At which biaxial strain in the (0001) plane does K3Li3AsP (R3m) reach a band gap of 1.10 eV, to within 0.01 eV? This is settled by PBEsol calculations run in GPAW. Runs can be done at -0.8, 0, +0.8 and +1.6 % only.

Starting point 0 % yields 1.06 eV.

The value lies below the target. Since one run cannot tell which direction helps, a second is made at +1.6 %, with 0.98 eV.

Drawing a straight line through the two latest results puts the target at about -0.80 %, so -0.8 % is used as the nearest available setting. Result: 1.10 eV.

That is within tolerance, so the search stops here.

All runs described above are listed below in the order they were made.

```
strain (%),band gap (eV)
0,1.06
1.6,0.98
-0.8,1.10
```